# Locating a prescribed density of states near the Fermi level within a set of crystals of space group P2_1/m

Out of 9 crystals of space group P2_1/m, one is sought whose density of states near the Fermi level equals 0.34 states/eV per atom within 0.03 states/eV per atom. The density of states near the Fermi level is computed candidate by candidate with PBEsol in GPAW.

For each candidate, earlier calculations provide the volume per atom. They are summarised below.

```
candidate  volume per atom (Å³)
Pt2SiGe                   15.59
PdPtSi2                   14.78
FeCo                      11.03
Co2SiGe                   12.07
CuPd2Sn                   15.16
Ag2PdSn                   17.21
CuAg2Sn                   16.79
Ni3Te2                    16.64
FeCo2Pd                   11.90
```

Among crystals of space group P2_1/m, a larger volume per atom mostly goes with a smaller value of the density of states near the Fermi level, according to earlier results. The search uses this relation.

1. The search starts with FeCo, which gives 0.90 states/eV per atom.
2. This result is too high. A crystal with a larger volume per atom is taken next. This is CuPd2Sn, with a volume per atom of 15.16 Å³, and it gives 0.35 states/eV per atom.

It meets the target of 0.34 states/eV per atom within the tolerance. The search ends after two runs.